The question is at which biaxial strain in the (0001) plane the density of Zn6Te2SeS3 (P3m1) comes to 5.06 g/cm³, within 0.01 g/cm³. It is settled by MACE-MPA-0+D3(BJ) calculations run in MACE 0.3.16. We can run at -1.6, -0.8, 0, +0.8 and +1.6 %, nothing in between.

The first run, at +0.8 %, gives 4.93 g/cm³. Current result too low, and stretching a crystal usually lowers its density, so the search moves to 0 %. Result: 4.98 g/cm³.

A straight line through the last two runs reaches the target at about -1.28 %. The nearest available setting is -1.6 %, which gives 5.09 g/cm³. Drawing a straight line through the last two results puts the target near -1.16 %. Next run at -0.8 %, the nearest available, gives 5.04 g/cm³. No available setting gives 5.06 g/cm³ within the tolerance. Between the neighbours -1.6 % and -0.8 % it would be reached at about -1.12 %, judging by a straight line through their results. Closest run: -0.8 %, 5.04 g/cm³.